### Selecting from crystals that contain magnesium by their effective electron masses

Among 11 crystals that contain magnesium, we look for one whose effective electron mass comes to 0.368 mₑ, allowing 0.070 mₑ. The effective electron mass is obtained with r2SCAN in GPAW 26.7.0, candidate by candidate. For every candidate the minimum direct gap is already known from earlier calculations. The table below collects these values.

| candidate | minimum direct gap (eV) |
|---|---|
| Mg3HgS4 (P3m1) | 1.771 |
| MgCd7Se8 (P3m1) | 1.211 |
| Mg2TiSiO6 (R3) | 3.971 |
| Mg2TiSiO6 (Cm) | 4.232 |
| Mg3Hg3Te5Se (P3m1) | 0.721 |
| MgZnGe2O6 (C2/c) | 3.365 |
| Mg2Hg2SeS3 (P3m1) | 0.967 |
| MgAg2HgAs2S6 (P1) | 1.884 |
| Mg3P2 (P-3m1) | 2.572 |
| MgZn2O3 (Imm2) | 1.994 |
| MgZn4CdO6 (P2/m) | 1.671 |

Among crystals that contain magnesium, a larger minimum direct gap has mostly gone together with a larger effective electron mass in earlier results, and the search makes use of this.

For Mg3Hg3Te5Se, the first candidate, the calculation gives 0.082 mₑ. The result lies below the target. The next candidate therefore has a larger minimum direct gap, namely MgCd7Se8 at 1.211 eV, and gives 0.114 mₑ. This is too low, so a crystal with a larger minimum direct gap comes next: MgZn4CdO6, with 1.671 eV. It gives 0.221 mₑ. Fitting a straight line to the last two results gives about 2.303 eV as the minimum direct gap for the target. With 2.572 eV, Mg3P2 is the nearest candidate left, and it comes out at 0.340 mₑ. That matches the target of 0.368 mₑ within the tolerance, so this is the crystal that was looked for.